We calculate the minimum direct gap of 8 crystals of space group R3 one by one with rev-vdW-DF2 in VASP 6.6.1 until one lands within 0.02 eV of 3.02 eV. Before these runs, PBEsol relaxes each crystal structure. Each candidate's mean atomic mass is already known and appears below.

```
candidate	mean atomic mass (u)
HfTiCd2O6	54.72
Ca2VBO6	23.79
Mg2VBO6	20.64
VZn2BO6	28.85
ScGa2InO6	39.52
Na2TiMoO6	28.58
VCd2BO6	38.26
VBe2BO6	17.58
```

For crystals of space group R3, earlier results link a higher mean atomic mass to a smaller minimum direct gap in most cases, and the search follows this trend. The first calculation, for HfTiCd2O6, returns a minimum direct gap of 2.51 eV. The result falls short of the target. We move to a lower mean atomic mass and take VCd2BO6 (38.26 u), which yields 2.55 eV. That is too low, so the next candidate has a lower mean atomic mass: Mg2VBO6, at 20.64 u. It gives 3.02 eV. The result lies within the tolerance, so this is the crystal we look for, found after three runs.